# Finding the strain along [100] under uniaxial stress that gives CaCoO2 (P4/mmm) the wanted transverse strain

To find the strain along [100] under uniaxial stress that brings the transverse strain of CaCoO2 (P4/mmm) to −0.70 %, within a tolerance of 0.07 %, a sequence of PBE calculations was run with VASP. Only the settings -2, -1, +1 and +2 % are accessible to the calculations, which restricts the comparison to these points.

A calculation at −2 % provides the starting value of 0.71 %.
The result so far was too high, and since a crystal that is stretched in one direction usually shrinks across it, the next run used −1 %, which gave 0.34 %.
Linear estimation from the two most recent results places the target near +1.8 %. The closest setting on offer is +2 %, where the result is −0.66 %.
This lies within the tolerance, and the search ended there.